At which pressure does the volume per atom of HfNbN2 (P-6m2) reach 10.68 Å³, within 0.02 Å³? PBEsol calculations in VASP answer this. No setting other than 0, 5, 10 and 15 GPa can be run.

A first calculation at 0 GPa yields 10.85 Å³. The current result is too high. Because pressure lowers the volume per atom, the step goes to 10 GPa. It gives 10.53 Å³. A linear estimate based on the last two runs gives about 5.3 GPa. The closest setting available is 5 GPa, with 10.68 Å³. The result is close enough to 10.68 Å³, and the search ends here.